# Search over biaxial strain in the (001) plane for a chosen maximum zone-centre phonon frequency without LO shift of SnO2 (rutile)

The question is which biaxial strain in the (001) plane brings the maximum zone-centre phonon frequency without LO shift of SnO2 (rutile) to 736 cm⁻¹, within 1 cm⁻¹. Each run uses LDA in SIESTA. Only the settings 0, +0.5, +1 and +1.5 % are available for runs.

At 0 %, the result is 746 cm⁻¹.

The first run used the extreme setting and gave a value that is too high, so only settings on one side remain. The next is +0.5 %, which gives 736 cm⁻¹.

That is close enough to 736 cm⁻¹, within tolerance, so no further run is made.